# Locating a crystal of required band gap among crystals that contain aluminium

Problem: from 9 crystals that contain aluminium, find a crystal with a band gap of 1.85 eV (tolerance 0.20 eV). The band gap is computed with HSE06@PBE in GPAW 26.7.0 for one candidate at a time. Structural relaxation preceded the calculations and was done with PBE. The mean atomic mass of each candidate is already known and listed below.

| candidate | mean atomic mass (u) |
|---|---|
| Al3BiO6 (Cm) | 38.59 |
| Al3AsP2 (Pmm2) | 36.30 |
| Al3Ga3Sb3As2P (P31m) | 69.68 |
| LuAl6GaO12 (R3) | 29.93 |
| GaAlP2 (F-43m) | 39.66 |
| AlGa5As3P3 (Pm) | 57.77 |
| AlGaIn8As4P6 (P1) | 75.04 |
| La2YAl3O9 (P-3m1) | 39.44 |
| Al4N3F3 (C2) | 20.69 |

For crystals that contain aluminium, earlier results suggest that a higher mean atomic mass usually comes with a smaller band gap, so the choice follows that trend. The search begins with AlGaIn8As4P6, and the result is 0.88 eV. This is too low, so a crystal with a lower mean atomic mass is taken next: Al3Ga3Sb3As2P, with 69.68 u. It gives 0.73 eV. The rule of thumb fails for Al3Ga3Sb3As2P, whose result moved away from the target. The mean atomic mass is a guide, not a complete description, and further candidates are needed. Since the value falls short of the target, we turn to a crystal with a lower mean atomic mass, AlGa5As3P3 (57.77 u). Its result is 1.74 eV. Since this value is within the tolerance of the target, the crystal is the one sought, found after three runs.